At which strain along [0001] under uniaxial stress does the mean nearest-neighbour distance of Si6SnC7 (R3m) come to 1.911 Å, within 0.003 Å? We determine this with PBEsol in VASP 6.6.1. The available settings are -2.4, -1.2, 0, +1.2 and +2.4 %, and no others.

At 0 %, the first run yields 1.895 Å.

The value so far is too low. Since stretching a crystal usually moves its atoms apart, the next run moves to +1.2 %, which gives 1.909 Å.

The value falls within the tolerance, and the search concludes here.